### Control of Fermi velocity in MnTe (NiAs type) by pressure

This study identifies, by calculation, the pressure required for the Fermi velocity of MnTe (NiAs type) to equal 2.862 ×10⁵ m/s within 0.060 ×10⁵ m/s. All runs use PBEsol as implemented in GPAW 26.7.0. Runs are available exclusively at 0, 2, 4 and 6 GPa, and no intermediate settings were examined.

A first run is performed at 6 GPa and gives 2.452 ×10⁵ m/s.

Because the first run, performed at the limiting setting, fell short of the target, the search is confined to one side, and 2 GPa is evaluated next, yielding 2.969 ×10⁵ m/s.

Since the target falls between the values obtained at 2 GPa and 6 GPa, an intermediate setting, 4 GPa, is chosen next. It gives 2.666 ×10⁵ m/s.

No admissible setting is found: 2 GPa and 4 GPa are neighbouring settings whose results bracket 2.862 ×10⁵ m/s, but neither lies within the tolerance. The nearest result, 2.969 ×10⁵ m/s, is obtained with 2 GPa, and a straight line between the two results reaches the target at about 2.7 GPa.